In this example, the biaxial strain in the (11-20) plane is sought at which the strain normal to the plane of Mg2ZnO3 (P-3m1) reaches 0.7 %, within 0.1 %. The question is answered by calculations with rigid-ion Morse in LAMMPS. It should be kept in mind that runs are possible at -1, -0.5, +0.5 and +1 % and at no other settings.

At +0.5 %, the first run gives -0.3 %. A value that is too low has been obtained. As a crystal that is stretched in a plane usually gets thinner across it, the next run is made at -0.5 %. This run yields 0.3 %. A linear estimate from the last two runs puts the target at about -1.17 %. Since the nearest setting that can be used is -1 %, the next run is made there. It gives 0.7 %. This is within the tolerance, so the search is complete.